SiSn (Pmma): reaching a target minimum direct gap by varying the thickness of a hydrogen-capped film with (100) faces

For SiSn (Pmma), the task is to find the thickness of a hydrogen-capped film with (100) faces at which the minimum direct gap comes to 1.50 eV, give or take 0.03 eV. The runs were done with HSE06 in VASP. Before these calculations, the structures were relaxed with LDA, which is a different method from the one used for the values here. Keep in mind that we can only run the calculations at 4.1, 8.3, 12.4 and 16.6 Å, so the answer has to be one of those settings.

Starting at 4.1 Å, the value is 2.65 eV. Starting at an extreme setting has a useful consequence here: the value was too high, so every remaining candidate lies on the same side. The next run used 12.4 Å and returned 1.49 eV. That is within the tolerance, so the search stops here.